On the biaxial strain in the (001) plane required for a specified band gap in AuCl (I4_1/amd)

Calculations with PBEsol in VASP are used to find the biaxial strain in the (001) plane at which the band gap of AuCl (I4_1/amd) matches 1.597 eV, with a tolerance of 0.020 eV. Runs were possible at -1.5, 0, +1.5 and +3 % only, and the discussion below is confined to these settings.

The first calculation, at 0 %, gives 1.445 eV.

The result is too low. Since one run alone does not indicate the direction in which to proceed, a further calculation follows at -1.5 %, which yields 1.313 eV.

Linear estimation from the two latest runs suggests a setting of about +1.7 %. The nearest available choice, +1.5 %, is calculated next and yields 1.593 eV.

With this result, the target of 1.597 eV is met within the tolerance, and the search concludes after three runs.